A target minimum direct gap of 1.324 eV for Mg6ZnSnSe8 (C2/m), within 0.006 eV, is approached by varying the biaxial strain in the (001) plane, with each run computed using PBE in VASP. Runs could be performed at -3, -2, -1 and 0 % only.

The first run, at -2 %, gives 1.367 eV.

Since the value is too high and its dependence on the setting is not yet known, a run at 0 % is added, giving 1.433 eV.

Linear estimation based on the last two runs gives a setting of about -3.3 %. The run at -3 %, the closest available, results in 1.321 eV.

The target of 1.324 eV is thus met within the tolerance, and no further runs were required.